Target: a longitudinal speed of sound of 5.7 km/s, within 0.1 km/s, among 12 crystals with the rock-salt structure. Each candidate is calculated separately with PBEsol in VASP 6.6.1.

For all candidates the mean atomic mass is available in advance, as listed below.

| candidate | mean atomic mass (u) |
|---|---|
| BaS | 85 |
| LaO | 77 |
| AlP | 29 |
| MgS | 28 |
| SnP | 75 |
| SiSb | 75 |
| NaI | 75 |
| SrS | 60 |
| CaS | 36 |
| GeS | 52 |
| SiSn | 73 |
| PtS | 114 |

Trend for crystals with the rock-salt structure from earlier results: higher mean atomic mass, mostly lower longitudinal speed of sound. The search follows this trend.

1. SnP is taken first. Result: 4.9 km/s.
2. Below target, so the next choice is SrS, with a lower mean atomic mass of 60 u. It yields 5.2 km/s.
3. The straight line through the two latest results reaches the target near a mean atomic mass of 35 u. The nearest candidate left is CaS, at 36 u, which gives 6.6 km/s.
4. By a linear estimate, the target corresponds to a mean atomic mass of roughly 51 u. Of those left, GeS, at 52 u, is the closest and yields 5.6 km/s.

GeS gives 5.6 km/s and so meets the target.